Among 12 crystals that contain boron, we looked for a crystal with a band gap of 4.25 eV, within 0.20 eV. Each candidate was calculated separately with HSE06 in VASP 6.6.1. The table below gives the volume per atom for each candidate, taken from calculations made earlier.

| candidate | volume per atom (Å³) |
|---|---|
| GaBN2 (R3m) | 8.541 |
| AlBN2 (R3m) | 8.127 |
| BN (zinc blende) | 5.821 |
| BAs (zinc blende) | 13.568 |
| Al2BP3 (Imm2) | 17.183 |
| Na4InBH8Cl2O8 (P-4m2) | 11.908 |
| Al3B3SbP2N3 (P31m) | 12.250 |
| B2SbP (P-4m2) | 14.473 |
| B2SbAs (P-4m2) | 15.670 |
| ScB3N4 (P-43m) | 7.744 |
| GaB3N4 (P-43m) | 7.090 |
| BP (wurtzite) | 11.535 |

The choice of the next candidate followed earlier results for crystals that contain boron, in which a larger volume per atom was mostly accompanied by a smaller band gap. The first candidate was Al3B3SbP2N3, whose band gap came out at 1.33 eV. That was too low, so a crystal with a smaller volume per atom came next: BN, whose volume per atom was 5.821 Å³. It gave 5.82 eV. A straight line through the last two results put the target at a volume per atom of about 8.069 Å³. Of the candidates left, AlBN2 came nearest, at 8.127 Å³, and it gave 4.47 eV. From the last two results, a linear estimate pointed to a volume per atom of about 8.503 Å³. Among the remaining candidates, GaBN2 was closest, with 8.541 Å³, and its result was 4.15 eV. That result matched 4.25 eV within the tolerance, so the search stopped after four runs.